## Searching crystals of three elements for a target mean nearest-neighbour distance

Among 11 crystals of three elements, we looked for a mean nearest-neighbour distance of 2.065 Å, within 0.050 Å. The mean nearest-neighbour distance was computed with MACE-MPA-0 in MACE for one candidate at a time. Below, the candidates are listed with their known mean atomic mass.

| candidate | mean atomic mass (u) |
|---|---|
| TaVC2 (P-6) | 63.98 |
| Al2BSb3 (P3m1) | 71.68 |
| W3MoO12 (Pmm2) | 52.47 |
| Ta2NbSb (Ama2) | 144.14 |
| La5YO9 (Cm) | 61.83 |
| Hg6PbTe7 (R3m) | 164.57 |
| CeAuSb2 (P4/nmm) | 145.15 |
| SnSiO4 (I4_1md) | 35.13 |
| TiCo2W (P4/mmm) | 87.39 |
| Li2LaSn (Heusler) | 67.88 |
| Ga3As2P (I-4m2) | 65.00 |

For crystals of three elements, earlier results show that the mean nearest-neighbour distance is mostly larger where the mean atomic mass is higher. The search made use of this. Ga3As2P was calculated first. It gives 2.440 Å. To lower the result, we chose SnSiO4, whose mean atomic mass is lower (35.13 u). This gives 1.821 Å. A straight line through the last two results points to a mean atomic mass near 46.90 u. The nearest candidate left is W3MoO12 (52.47 u), and it gives 1.867 Å. To raise the result, we chose TaVC2, whose mean atomic mass is higher (63.98 u). This gives 2.060 Å. It is therefore the crystal we were looking for. The search took four runs.